Search over the biaxial strain in the (001) plane for a target maximum zone-centre phonon frequency without LO shift of HgI2 (P4_2/nmc)

Calculations with PBE+D3(BJ) in Quantum ESPRESSO were used to establish the biaxial strain in the (001) plane at which HgI2 (P4_2/nmc) attained a maximum zone-centre phonon frequency without LO shift of 131.5 cm⁻¹, with a tolerance of 0.6 cm⁻¹. The grid of settings comprised -2.4, -1.2, 0, +1.2 and +2.4 % only.

A first calculation was made at +2.4 % and gave 125.7 cm⁻¹. The starting run was made at the end of the available range, and its value was too low. Only settings on one side were left, and +1.2 % was tried next. It gave 128.4 cm⁻¹. According to a linear estimate based on the last two runs, the target lay at about -0.2 %. The next run was therefore made at 0 %, giving 131.2 cm⁻¹. This was within the tolerance, and the search ended.

The following table summarizes every run carried out for this section, in chronological order.

| strain (%) | max. phonon at Γ, no LO shift (cm⁻¹) |
|---|---|
| 2.4 | 125.7 |
| 1.2 | 128.4 |
| 0 | 131.2 |